The band gap of 12 crystals that contain silver is calculated one by one with HISS (unnamed code) until one reaches 2.47 eV within 0.10 eV. Relaxation was done separately, with r2SCAN.

Table of candidates with mean atomic mass, known in advance:

\begin{tabular}{lrr}
\hline
candidate & structure & mean atomic mass (u) \\
\hline
AlAg8 & I4/mmm & 98.88 \\
GaCd2AgSe4 & I-42m & 89.79 \\
GaCd2AgS4 & I-42m & 66.33 \\
Al3Ag & Pmmm & 47.20 \\
Ag2S3 & Fdd2 & 62.38 \\
GaCd2AgSeS3 & Cm & 72.20 \\
Mg2GaAgSe4 & I-42m & 67.76 \\
GaCd2AgSe3S & Cm & 83.92 \\
LiTa2AgSe6 & R3 & 95.05 \\
In2Ni3Ag & P6/mmm & 85.60 \\
CdAg2GeSe4 & I-42m & 89.58 \\
LiTa2AgO6 & R3 & 57.27 \\
\hline
\end{tabular}

The choice of candidates relies on earlier results for crystals that contain silver, in which a higher mean atomic mass has mostly come with a smaller band gap. The first candidate, GaCd2AgSe4, gives 1.81 eV. Below target, so lower mean atomic mass next: In2Ni3Ag, mean atomic mass 85.60 u, gives 0.00 eV. In2Ni3Ag moved the result away from the target, against the rule of thumb. Mean atomic mass does not decide alone. Search continues. To bring the result up, LiTa2AgO6 is calculated next, with a lower mean atomic mass of 57.27 u. It gives 4.64 eV. From the last two results, linearly, target at mean atomic mass ≈ 70.52 u. GaCd2AgSeS3 comes closest with 72.20 u and gives 2.39 eV. Accepted as the crystal looked for. Total: four runs.